# Finding a wanted work function among films that contain indium

The question is which of 12 films that contain indium has a work function of 4.64 eV, within 0.03 eV. I calculated the work function for one candidate at a time, with PBE in GPAW 26.7.0.

From earlier calculations we have the mean nearest-neighbour distance for each candidate:

\begin{tabular}{lrrr}
\hline
candidate & crystal structure & film & mean nearest-neighbour distance (Å) \\
\hline
In2Pt(111) & antifluorite & 11.2 Å & 2.783 \\
In2SbP(11-20) & R-3m & 6.0 Å & 2.750 \\
InSb2P3(11-20) & P-6m2 & 4.7 Å & 2.593 \\
In2AgAu(0001) & – & 7 Å, In at the surface & 2.925 \\
Li3GaIn(11-20) & R3m & 6.9 Å & 2.754 \\
Lu2Al2InAs(010) & Amm2 & 6.3 Å & 2.832 \\
SrGa2In2(010) & Imm2 & 4.9 Å & 2.867 \\
In8CuAu(010) & C222 & 6.1 Å & 2.797 \\
InCuAuSb(11-20) & P3m1 & 6.5 Å & 2.658 \\
Li3In(100) & I4/mmm & 6.3 Å & 2.866 \\
InTe(001) & rock salt & 9.4 Å & 3.111 \\
Al3InCu2(110) & Fmm2 & 6.5 Å & 2.574 \\
\hline
\end{tabular}

I went by a trend seen in earlier results for films that contain indium. Those with a larger mean nearest-neighbour distance mostly have a smaller work function.

The first candidate is InCuAuSb(11-20). Its work function comes out as 4.56 eV. Too low, so I picked InSb2P3(11-20), whose mean nearest-neighbour distance is smaller at 2.593 Å. Its result is 4.66 eV. So this is the crystal that meets 4.64 eV.